The question is at which biaxial strain in the (001) plane the strain normal to the plane of Pt2Ru2Si3Ge (Pm) reaches -1.43 %, within 0.30 %. Calculations with PBE in VASP answer it. Runs are possible only at the following settings: -3, -1.5, +1.5 and +3 %.

The first run is made at -3 %. It gives 2.83 %. Status: the value is too high. Known relation: a crystal that is stretched in a plane usually gets thinner across it. Next setting: -1.5 %. Result: 1.37 %. Drawing a straight line through the last two runs puts the target at about +1.4 %. The run is made at +1.5 %, as close as possible. It gives -1.30 %. This matches the target of -1.43 % closely enough. The search ends.